I search for the strain along [001] under uniaxial stress that gives AlCoNiPt (Pmmm) a maximum atomic spin moment of 1.19 μB, within 0.01 μB. The runs use PBEsol in GPAW 26.7.0. The available runs cover -2, -1, 0, +1 and +2 %, with nothing in between.

I start at 0 % and get 1.24 μB. Too high so far, and one point does not show which way to move. A second run at -1 % gives 1.21 μB.

A straight line through the last two results points to about -1.7 %. I run -2 %, the closest setting available, and it gives 1.19 μB. This lies within the tolerance, so I stop the search.